The target is a mean nearest-neighbour distance of 2.6320 Å for SiGeSn2 (P-4m2), with a tolerance of 0.0004 Å. We vary the strain along [001] under uniaxial stress and compute each setting with PET-MAD-S 1.6 in UPET. The setup permits runs at 0, +1, +2 and +3 %. No intermediate or further settings enter the calculation.

At +3 %, the first calculation yields 2.6351 Å. So far the value is too high. We know that stretching a crystal usually moves its atoms apart. The next run therefore uses +1 % and returns 2.6289 Å. A linear estimate from the last two runs places the target near +2.0 %. We run at +2 %, the closest setting available, and obtain 2.6318 Å. The result meets the target of 2.6320 Å within the tolerance, so the search stops here.